Searching among crystals of two elements for a crystal with a chosen elastic constant C11

Which of 14 crystals of two elements has an elastic constant C11 of 304.49 GPa, to within 20.00 GPa? The elastic constant C11 is calculated for one candidate after another with vdW-DF-cx in VASP 6.6.1. Listed here is volume per atom for the candidates, as found in earlier calculations.

```
candidate            volume per atom (Å³)
LaAl2 (cubic Laves)                  22.0
VC (rock salt)                        8.8
GaN (zinc blende)                    11.4
GaAs (zinc blende)                   22.9
FeMo (CsCl type)                     13.1
NbC (rock salt)                      11.3
CoO (rock salt)                       9.0
ZnO (rock salt)                       9.8
BaAl2 (cubic Laves)                  24.9
MoSb (CsCl type)                     17.9
CO2 (P4_2/mnm)                       15.9
GaP (zinc blende)                    20.2
CdO (rock salt)                      13.1
ZrRu (CsCl type)                     17.0
```

For crystals of two elements, earlier results indicate that elastic constant C11 mostly falls where volume per atom is larger. The search uses this to pick candidates.

The first candidate is LaAl2, with an elastic constant C11 of 145.41 GPa.

Since the result is too low, MoSb is chosen next for its smaller volume per atom of 17.9 Å³, and it gives 306.73 GPa.

Being within the tolerance, this crystal concludes the search.